# Search for the pressure that yields a target volume per atom in NbO2 (rutile)

A target volume per atom of 11.856 Å³ for NbO2 (rutile), within 0.030 Å³, is approached by varying the pressure, with each run computed using PET-OMat-S in UPET. Only the settings 0, 3, 6, 9 and 12 GPa were accessible to the calculations.

A value of 12.127 Å³ results from the initial calculation at 3 GPa. The value obtained so far was too high. Since pressure lowers the volume per atom, the search was moved to 6 GPa, where 11.982 Å³ was obtained. Linear estimation based on the last two runs gives a setting of about 8.6 GPa. The run at 9 GPa, the closest available, results in 11.842 Å³. With this value, the target of 11.856 Å³ is reached within the tolerance after three runs, and the search was stopped.